# Thickness of a film with (11-20) faces needed for the target work function of SrAl2 (P6/mmm)

At which thickness of a film with (11-20) faces does the work function of SrAl2 (P6/mmm) come to 3.95 eV, within 0.01 eV? We answer this with PBEsol calculations in CP2K. Calculations can be run at 6.9, 9.3, 11.6 and 13.9 Å and at no other settings.

We start at 13.9 Å and obtain 3.97 eV.

Since the first run, at an extreme setting, came out too high, settings on only one side are left. Next: 11.6 Å, giving 3.95 eV.

The result meets the target of 3.95 eV within tolerance, and the search is complete.